Using HSE12s in the unnamed plane-wave code, we calculate the minimum direct gap of 8 crystals that contain oxygen one by one until we find a minimum direct gap of 2.439 eV within 0.070 eV. From earlier calculations we have the following values of mean nearest-neighbour distance for the candidates.

| candidate | mean nearest-neighbour distance (Å) |
|---|---|
| SrZn2O3 (Cmmm) | 2.04 |
| BaZn3O4 (Cmmm) | 2.08 |
| AlGaCu2O4 (R-3m) | 1.87 |
| Ga4CN2O (I-42m) | 1.95 |
| Al4CN2O (I-42m) | 1.90 |
| AlGaAu2O4 (R-3m) | 1.98 |
| AlGaAg2O4 (R-3m) | 1.99 |
| GeO2 (rutile) | 1.86 |

Previous results for crystals that contain oxygen indicate that the minimum direct gap is mostly smaller when the mean nearest-neighbour distance is larger. That helps us choose among the candidates. For Al4CN2O, the first crystal we calculate, the minimum direct gap is 3.667 eV. The value exceeds the target, so SrZn2O3, with a larger mean nearest-neighbour distance of 2.04 Å, comes next and gives 2.933 eV. The value exceeds the target. Next is BaZn3O4, with a larger mean nearest-neighbour distance, namely 2.08 Å. The calculation gives 2.067 eV. So the search finds nothing. Taken together, the results and the search rule say the mean nearest-neighbour distance of the wanted crystal should lie between 2.04 Å and 2.08 Å. When we check the candidates still left, none lies in that range. For the record, the best result was 2.067 eV, for BaZn3O4.